### Picking a crystal by volume per atom among crystals of space group P6/mmm

The goal is a volume per atom of 17.54 Å³, within 0.50 Å³. There are 13 crystals of space group P6/mmm to choose from, and each is calculated with PBE in VASP only when needed.

The mean atomic mass of each candidate is already known and is listed below:

| candidate | mean atomic mass (u) |
|---|---|
| Be3SnCl2 | 36.11 |
| TlPS4 | 60.60 |
| RuBr4 | 84.14 |
| Sb2P3H | 56.24 |
| Mg2Cd3Te | 85.57 |
| Sc2GaP3 | 42.09 |
| BaSr2S3 | 68.12 |
| ZrSi2 | 49.13 |
| TiC | 29.94 |
| Ti3Se | 55.64 |
| CoSiGe3 | 60.98 |
| Ti4C | 40.70 |
| MgPtS3 | 63.11 |

In earlier results for crystals of space group P6/mmm, crystals with a higher mean atomic mass mostly show a larger volume per atom. That is the rule used here to select candidates. The first candidate is Be3SnCl2, with a volume per atom of 19.70 Å³. Too high. A lower mean atomic mass is needed, so TiC (29.94 u) is next, giving 17.64 Å³. This crystal matches the target of 17.54 Å³ within the tolerance, so it is the one we were looking for.